## Finding the biaxial strain in the (100) plane that gives TaWSe4 (C2/m) a chosen volume per atom

At what biaxial strain in the (100) plane does the volume per atom of TaWSe4 (C2/m) come to 21.110 Å³, within 0.080 Å³? To answer this, we carried out PBE+D3(BJ) calculations with VASP. The setting can take only the values -1.5, 0, +1.5 and +3 %, and no other values were available for the calculations.

The first run, at -1.5 %, gives 20.026 Å³.

Our value is too low. We know that stretching a crystal usually gives it more volume, so the next setting to try is 0 %, and it yields 20.535 Å³.

The linear estimate based on the last two runs is about +1.7 %. At +1.5 %, the nearest setting available, the result is 21.056 Å³.

The result falls within the tolerance, which completes the search after three runs.